# Tuning the band gap of Ge3SnO8 (P2) by strain along [001] under uniaxial stress

The aim is to find the strain along [001] under uniaxial stress that gives Ge3SnO8 (P2) a band gap of 3.26 eV, to within 0.02 eV. Runs with HSE06@PBE in GPAW settle the question. The structures used here come from an earlier relaxation with PBEsol. Runs are available only at the following settings: -2, -1, 0, +1 and +2 %.

The first run, at +2 %, gives 3.18 eV. The search started at one end of the range of settings. That first value was too low, so the search has to head the other way. Trying +1 % gives 3.27 eV.

That is within the tolerance, so the search ends here. By interpolation between the runs, 3.26 eV exactly corresponds to about +1.11 %.